Using VASP 6.6.1 with r2SCAN, the ionisation energy is calculated for candidates from 12 films with (11-20) faces, one at a time, until one reaches 6.707 eV within 0.100 eV. The crystal structures were relaxed beforehand with PBEsol, a different method from the one used for the values here.

The candidates and their band gap, as obtained in earlier calculations, are tabulated below.

| candidate | crystal structure | film | band gap (eV) |
|---|---|---|---|
| SnC(11-20) | wurtzite | 10.7 Å, H-capped | 2.2 |
| MgTe(11-20) | wurtzite | 11.4 Å | 3.3 |
| MgS2(11-20) | R-3m | 3.9 Å | 2.1 |
| Al2SbAs(11-20) | R3m | 10.5 Å | 0.7 |
| AlBiO3(11-20) | R3c | 5.4 Å | 2.8 |
| SrCd2SbP(11-20) | – | 9 Å, P at the surface | 0.9 |
| Ga2In3As2P3(11-20) | R3m | 4.1 Å | 2.0 |
| Ge3C(11-20) | P3m1 | 7.2 Å | 0.2 |
| Ca2N(11-20) | R-3m | 7.1 Å | 0.1 |
| MgSe(11-20) | wurtzite | 8.4 Å | 3.5 |
| Al2PN(11-20) | P3m1 | 5.2 Å | 1.9 |
| AlGaSbAs(11-20) | P3m1 | 6.3 Å | 0.7 |

For films with (11-20) faces, previous results indicate that the ionisation energy is mostly higher where the band gap is larger, and the search makes use of this.

First to be calculated is AlBiO3(11-20), with an ionisation energy of 4.653 eV. Since the result is below the target, MgSe(11-20) is chosen next for its larger band gap of 3.5 eV. Its result is 6.675 eV. This crystal is therefore the one being looked for.